The question for Ta2Cd2O7 (Fd-3m) is at which strain along [110] under uniaxial stress its band gap reaches 3.596 eV, within 0.007 eV. We answer it with HSE06@PBE calculations in GPAW. The crystal structures were relaxed beforehand with PBEsol, a different method from the one used for these values. The setup allows runs at 0, +1, +2 and +3 % only, and nothing in between.

Our first calculation was done at +3 %. It gives 3.531 eV. The first run already used the setting at the end of the range, and its value came out too low. Only settings on one side remain, so the next run used +1 %, which gave 3.613 eV. The target is now bracketed by +1 % and +3 %. A run at +2 %, in between, gives 3.576 eV. Settings +1 % and +2 % sit next to each other and their results enclose the target of 3.596 eV. Neither is close enough to count. The nearer one is +1 %, which gave 3.613 eV. Drawing a straight line between the two results, the target would be met at roughly +1.5 %.